# The strain along [001] under uniaxial stress at which WO3 (P4/ncc) reaches the target uniaxial stress

For WO3 (P4/ncc), the uniaxial stress is to be brought to -2.794 GPa, within 0.300 GPa, by varying the strain along [001] under uniaxial stress. Calculations with r2SCAN in VASP 6.6.1 supply the values. The accessible settings are limited to -1.5, -0.75, +0.75 and +1.5 %.

At +0.75 %, the starting point, the result is 1.163 GPa. So far the result is too high. It is known that more stretching needs more tensile stress. The search therefore moves to -1.5 %, which gives -2.966 GPa. With the target at -2.794 GPa, the result falls within the tolerance. The search therefore stops.